**CdNiO4 (Amm2): the pressure required for a given maximum atomic spin moment**

The pressure at which the maximum atomic spin moment of CdNiO4 (Amm2) reaches 0.08 μB, within 0.01 μB, was determined by calculations with vdW-DF-C09 in SIESTA. Only 0, 5, 10 and 15 GPa are available as settings for these runs.

The search was started at 0 GPa, where 0.17 μB was obtained. Since the first run already used an extreme setting and its value came out too high, the search could only continue in one direction. The next run was made at 10 GPa, which gave 0.08 μB. This agrees with the target of 0.08 μB within the tolerance. In total, two runs were made.